## Selecting from crystals of two elements by effective electron mass

Among 9 crystals of two elements, a crystal with an effective electron mass of 0.40 mₑ, within 0.01 mₑ, was sought. Candidates were calculated one after another with r2SCAN in VASP 6.6.1. Values of the minimum direct gap for all candidates came from earlier calculations and are shown below.

| candidate | minimum direct gap (eV) |
|---|---|
| Mg2C3 (Pnnm) | 3.0 |
| Be3P2 (Ia-3) | 1.2 |
| InI (CsCl type) | 1.5 |
| Si11Ge3 (Imm2) | 0.7 |
| GeO2 (Pccn) | 3.9 |
| Na2S (antifluorite) | 3.1 |
| Si3N4 (Fd-3m) | 4.0 |
| Ga2O3 (Pbcn) | 3.3 |
| HfO2 (P4_2/nmc) | 5.4 |

In selecting candidates, I relied on the trend found earlier for crystals of two elements: those with a larger minimum direct gap mostly showed a larger effective electron mass.

Starting with Na2S, the effective electron mass was found to be 0.31 mₑ.

The value fell short of the target, and GeO2, whose minimum direct gap of 3.9 eV was larger, was calculated next. It gave 0.40 mₑ.

This was the crystal that had been sought, and the search ended there.